## Debye temperature among crystals that contain indium

Which of 14 crystals that contain indium has a Debye temperature of 597 K, within 20 K? The Debye temperature is calculated with PET-OMAD-S in UPET 0.3.1, one candidate at a time. For each candidate, the volume per atom is known from earlier calculations. The table shows these values.

```
candidate	volume per atom (Å³)
Al5In3Sb2As2P4 (Cm)	24.87
Ga5InAs3P3 (Cm)	22.25
GaIn2N3 (P-3m1)	11.53
InBAsN (R3m)	14.78
Sc3Ga2InN6 (C2/m)	10.83
Al2GaInN4 (P-42m)	11.85
In8SbAs4P3 (R3m)	27.89
AlGaIn2Sb2As2 (Cm)	28.44
In4Sb3As (P-43m)	32.91
Al2InAsP2 (P3m1)	22.79
InCuAgPd (P3m1)	16.16
In4BSb4As (R3m)	29.81
InBAsP (Pmm2)	18.62
YInN2 (P2_1/m)	13.48
```

Among crystals that contain indium, those with a larger volume per atom mostly have a lower Debye temperature. We use this trend to choose the next candidate. For the first candidate, InBAsP, the Debye temperature is 349 K. Since the result is too low, the next choice is Sc3Ga2InN6, with a smaller volume per atom of 10.83 Å³. The calculation gives 602 K. Its result meets the target of 597 K. This crystal is the answer.